### A search among films with (010) faces for a given ionisation energy

The goal is an ionisation energy of 6.4 eV, within 0.1 eV. We test 12 films with (010) faces one by one, using HSE06@PBE in GPAW. The structures come from an earlier relaxation with PBE. For each candidate, the band gap is known from earlier calculations. The values are as follows.

```json
[
  {"candidate": "LaLuO3(010)", "crystal structure": "P2_1/m", "film": "7.5 Å", "band gap (eV)": 4.545},
  {"candidate": "ZrO2(010)", "crystal structure": "P2_1/c", "film": "10.5 Å", "band gap (eV)": 3.513},
  {"candidate": "Ga2In3As2P3(010)", "crystal structure": "Cm", "film": "8.3 Å", "band gap (eV)": 1.776},
  {"candidate": "NbBiO4(010)", "crystal structure": "P2/c", "film": "17.2 Å", "band gap (eV)": 3.924},
  {"candidate": "SiGeO4(010)", "crystal structure": "P2_1/c", "film": "6.6 Å", "band gap (eV)": 4.647},
  {"candidate": "Si2Sn(010)", "crystal structure": "Imm2", "film": "12.4 Å, H-capped", "band gap (eV)": 1.171},
  {"candidate": "Zn2SeS(010)", "crystal structure": "Pmc2_1", "film": "6.8 Å", "band gap (eV)": 2.806},
  {"candidate": "MgSiN2(010)", "crystal structure": "Pna2_1", "film": "6.5 Å", "band gap (eV)": 3.896},
  {"candidate": "Al6SbAs4P(010)", "crystal structure": "Cm", "film": "18.4 Å", "band gap (eV)": 1.464},
  {"candidate": "Al4GaAsP4(010)", "crystal structure": "Cm", "film": "7.9 Å", "band gap (eV)": 2.085},
  {"candidate": "Al2GaSb3(010)", "crystal structure": "Imm2", "film": "19.8 Å", "band gap (eV)": 1.149},
  {"candidate": "CsRbAu2Se2(010)", "crystal structure": "–", "film": "11 Å, Rb at the surface", "band gap (eV)": 2.429}
]
```

The choice follows a trend from earlier results for films with (010) faces: where the band gap is larger, the ionisation energy is mostly higher.

The search begins with SiGeO4(010), which gives 9.9 eV. Since the value is too high, we try Al6SbAs4P(010). Its band gap of 1.464 eV is smaller. The result is 5.6 eV. A straight line gives about 2.056 eV for the band gap. Among the remaining crystals, Al4GaAsP4(010) (2.085 eV) is nearest. The result is 6.1 eV. A straight line through the last two results puts the target at a band gap of about 2.458 eV. Of the remaining candidates, CsRbAu2Se2(010) comes nearest, at 2.429 eV. It gives 4.7 eV. The result for CsRbAu2Se2(010) moved away from the target, against the rule of thumb. So band gap is not all that counts. The search goes on. Since the value is too low, we try MgSiN2(010). Its band gap of 3.896 eV is larger. The result is 6.3 eV. The tolerance is met. The search is complete after five runs.